Which of 13 crystals of space group P3m1 has a minimum optical phonon frequency of 18 cm⁻¹, within 4 cm⁻¹? We calculate the minimum optical phonon frequency for one candidate at a time with CHGNet 0.3.0+D3(BJ) in the chgnet package.

The table below lists the known mean atomic mass for every candidate.

| candidate | mean atomic mass (u) |
|---|---|
| CdZnS2 | 60.48 |
| GaInP2 | 61.62 |
| ZnCdTe2 | 108.25 |
| YAl2N3 | 30.82 |
| ZnCdSe2 | 83.93 |
| MgZnSeS | 50.18 |
| Al4Te2SeS | 59.27 |
| Zn2SeS | 60.45 |
| Mg2SeS | 39.91 |
| InAlN2 | 42.45 |
| Al2GaN3 | 27.62 |
| ScAl2N3 | 23.49 |
| ZnHgSeS | 94.25 |

Earlier results for crystals of space group P3m1 show that those with a higher mean atomic mass mostly have a lower minimum optical phonon frequency. This guides the choice of the next candidate. We start with Mg2SeS, which gives 23 cm⁻¹. The result lies above the target. We move to a higher mean atomic mass and take InAlN2 (42.45 u), which yields 118 cm⁻¹. The result for InAlN2 increases the distance to the target, against expectation from its mean atomic mass. The search proceeds with other candidates. Since the value is too high, the next choice is ZnCdTe2, with a higher mean atomic mass of 108.25 u. The calculation returns 16 cm⁻¹. That identifies the crystal in question, which ends the search after three runs.